To find the share of Pd replaced by Pt that gives Pd (fcc) a mean nearest-neighbour distance of 2.7876 Å (within 0.0010 Å), I ran SIESTA 5.4.2 with PBE at several settings. We can only run it at 0, 25, 50, 75 and 100 %.

First I tried 25 %. The result was 2.7843 Å. The value was too low. With one point I didn't know the direction, so I tried 0 %. That gave 2.7822 Å. A straight line through the two latest results hits the target near 64 %. The nearest setting is 75 %, and there the result was 2.7966 Å. 25 % and 75 % give results on either side of the target. So I went to 50 % in between, which gave 2.7881 Å. This lies within the tolerance of the target. The search took four runs. Interpolating between runs, exactly 2.7876 Å would be reached at about 46.7 %.